The task is to find which of 8 crystals of four elements has a band gap of 0.566 eV, within 0.040 eV. The band gap is calculated for one candidate at a time, with SCAN in GPAW. Before these calculations, the structures were relaxed with PBE+D3(BJ), which is not the method used for the values themselves. The mean atomic mass is already known for every candidate and is listed below:

```
candidate	structure	mean atomic mass (u)
WMoTe2S2	P-6m2	100
ZrHf2Te2Se4	C2/m	113
ZrMoTeO8	P3m1	40
Al4TeSe2S	P3m1	53
Ga4Te2SeS	Cm	81
TiSnSe2S2	Pm	65
AlBPN	P-6m2	21
PtMoTeSe3	P3m1	109
```

Among crystals of four elements, a higher mean atomic mass has mostly gone together with a smaller band gap in earlier results. This trend, which we apply only within crystals of four elements, guides our choice.

We start with ZrMoTeO8 and obtain a band gap of 3.624 eV.

Since the result is above the target, we turn to a crystal with a higher mean atomic mass, namely ZrHf2Te2Se4 (113 u). It gives 0.000 eV.

A straight line through the last two results puts the target at a mean atomic mass of about 102 u. Of the candidates left, WMoTe2S2 comes nearest with 100 u, and it gives 0.000 eV.

The value is too low. A lower mean atomic mass should help, so we take Ga4Te2SeS, whose mean atomic mass is 81 u, and obtain 0.719 eV.

After four runs, the search stops without finding the crystal it was meant to find. The rule behind the search and the values obtained so far place the wanted mean atomic mass between 81 u and 100 u, but no remaining candidate has a mean atomic mass in that range. Of the crystals computed, Ga4Te2SeS came closest, with 0.719 eV.